This memo covers a search through 15 crystals of two elements for a density of 9.611 g/cm³, with a tolerance of 0.400 g/cm³. I run PBE calculations in the unnamed code on one candidate at a time. The table below gives the known mean atomic mass of each candidate.

| candidate | mean atomic mass (u) |
|---|---|
| BAs (P4_32_12) | 42.9 |
| Ga2O3 (Cc) | 37.5 |
| Al2O3 (Immm) | 20.4 |
| AgAs2 (I4/mmm) | 85.9 |
| CsBe3 (Cu3Au type) | 40.0 |
| LiCl2 (fluorite) | 25.9 |
| KHf3 (Cu3Au type) | 143.6 |
| Sr2O (P6/mmm) | 63.7 |
| Au3As (Fm-3m) | 166.5 |
| SrW2 (cubic Laves) | 151.8 |
| ScAl5 (P-3m1) | 30.0 |
| Si4C (I4_1/a) | 24.9 |
| AsTe2 (CdI2 type) | 110.0 |
| AgB (P6/mmm) | 59.3 |
| CdSe (wurtzite) | 95.7 |

I picked the candidate using earlier results for crystals of two elements, where the density is mostly higher when the mean atomic mass is higher.

1. First run: ScAl5, giving 2.758 g/cm³.
2. Below the target, so next comes AsTe2, whose mean atomic mass is higher at 110.0 u. It gives 6.469 g/cm³.
3. That is too low, so the next candidate should have a higher mean atomic mass. I chose KHf3, whose mean atomic mass is 143.6 u. It gives 9.510 g/cm³.

That matches the target of 9.611 g/cm³, and the search ends after three runs.